# Matching a target minimum direct gap within crystals that contain sulfur

Among 9 crystals that contain sulfur, we searched for one with a minimum direct gap of 1.99 eV, within 0.05 eV, calculating the minimum direct gap with AM05 in VASP for one candidate at a time. The calculations were carried out on structures relaxed with r2SCAN. The previously known mean atomic mass of the candidates is tabulated below.

| candidate | mean atomic mass (u) |
|---|---|
| InTlS2 (I4/mcm) | 95.83 |
| TlAgS (Pnma) | 114.77 |
| K3SbS4 (I-43m) | 45.91 |
| Ga2S3 (Cc) | 47.13 |
| Na3SbS4 (I-43m) | 39.87 |
| Au3PS3 (R3c) | 102.58 |
| Li3SbS4 (I-43m) | 33.85 |
| BaFe2S4 (I4/m) | 53.89 |
| Ba3In2S3O3 (Imm2) | 71.44 |

The selection relied on a trend observed earlier for crystals that contain sulfur: where the mean atomic mass was higher, the minimum direct gap was mostly smaller.

1. First, 1.84 eV was obtained for Ga2S3.
2. As the result was too low, Na3SbS4 followed, with a lower mean atomic mass of 39.87 u. It gave 2.00 eV.

The search among crystals ended here, as this candidate matched the target within the tolerance.